## Electron affinity of Zn2CdO3 (Imm2) as a function of thickness of a film with (010) faces

For Zn2CdO3 (Imm2), we look for the thickness of a film with (010) faces that brings the electron affinity to 4.85 eV, to within 0.04 eV, using PBE calculations in CP2K 2026.2. The available settings are limited to 5.1, 10.2, 15.3 and 20.4 Å.

We start at 15.3 Å, which gives 5.46 eV. Since the result is above the target and one run cannot show the way, the next run is at 5.1 Å. It comes out at 4.84 eV. That falls within tolerance, which finishes the search in two runs.